At which pressure does the band gap of CeO2 (fluorite) come to 2.020 eV, within 0.005 eV? Calculations with PBEsol in GPAW 26.7.0 answer the question. For this question, the data set offers runs at 0, 2, 4 and 6 GPa and nowhere else.

At 0 GPa, the first calculation yields 1.949 eV. The search opens at the extreme setting, and the result falls short of the target. Settings on one side are all that is left, and the next run, at 2 GPa, yields 1.980 eV.

A linear estimate from the last two runs puts the target near 4.6 GPa. We run at 4 GPa, the closest setting available, and obtain 2.009 eV. We keep the direction and extend the step to 6 GPa, which returns 2.036 eV. Between 4 GPa and 6 GPa the result passes the target of 2.020 eV, but both values stay outside the tolerance and no further setting is available. The best result is 2.009 eV, at 4 GPa. A straight line through the two results reaches the target at about 4.8 GPa.